Which of the 10 crystals of three elements reaches a shear modulus of 8.6 GPa, within 2.0 GPa? We answer this by calculating candidates one at a time with SevenNet-l3i5+D3(BJ) in SevenNet 0.13.0.

Below are the values of volume per atom for all candidates, as obtained in earlier calculations.

| candidate | volume per atom (Å³) |
|---|---|
| NaBiO3 (R-3c) | 13.57 |
| Sn3SeS5 (P3m1) | 23.17 |
| Sn2I3Br (P3m1) | 38.64 |
| Zn4CdTe5 (R3m) | 29.50 |
| ZrHfO4 (Cmmm) | 12.86 |
| AgInTe2 (I-42d) | 33.43 |
| HfSeS (P3m1) | 23.01 |
| ScInO3 (R-3) | 12.38 |
| CdPb2I6 (P3m1) | 39.45 |
| Al2AsP (R3m) | 21.35 |

Earlier results for crystals of three elements show that those with a larger volume per atom mostly have a lower shear modulus. We use this to guide the choice of candidates.

For the first candidate, CdPb2I6, the result is 5.4 GPa. This falls short of the target. A candidate with a smaller volume per atom is needed, and Sn2I3Br, with a volume per atom of 38.64 Å³, gives 4.9 GPa. The result for Sn2I3Br moved away from the target, against the rule of thumb, so the volume per atom is not all that counts. Since the value is too low, we picked AgInTe2, which has a smaller volume per atom of 33.43 Å³. The result is 9.6 GPa. The result lies close enough to 8.6 GPa, which makes this crystal the one we wanted. The search ended after three runs.